The question is at which pressure the mean nearest-neighbour distance of AlGaCO (R3m) reaches 1.906 Å, within 0.003 Å. Calculations with PBEsol in the unnamed plane-wave code are used to answer it. The accessible settings are limited to 0, 5, 10 and 20 GPa.

The search begins at 0 GPa, which yields 1.930 Å.

So far the value is too high. The relevant fact is that pressure usually brings the atoms closer together. Accordingly, 5 GPa is tried next. Its result is 1.914 Å.

The right direction is now known, but more is needed. The next run at 20 GPa gives 1.876 Å.

Drawing a straight line through the two latest points places the target near 8.2 GPa. The run is made at 10 GPa, the nearest available setting, and gives 1.900 Å.

The neighbouring settings 5 GPa and 10 GPa bracket the target of 1.906 Å. Neither result lies within the tolerance. The closer of the two is 10 GPa, with 1.900 Å. A straight line between the two results reaches the target at about 7.9 GPa.